# Which value of the pressure brings InCuO2 (P4mm) to the wanted density

My goal was a density of 7.10 g/cm³ for InCuO2 (P4mm), within 0.04 g/cm³, by adjusting the pressure. I did the calculations in Quantum ESPRESSO at the PBE level. I can't choose the setting freely. The runs can be done at 0, 1.5, 3 and 6 GPa and at no other values.

Starting at 0 GPa, I got a value of 6.64 g/cm³. The last result was too low, and since pressure raises the density, 3 GPa was the sensible next setting. That run gave 7.12 g/cm³. This meets the target of 7.10 g/cm³ within the tolerance, and I ended the search after two runs.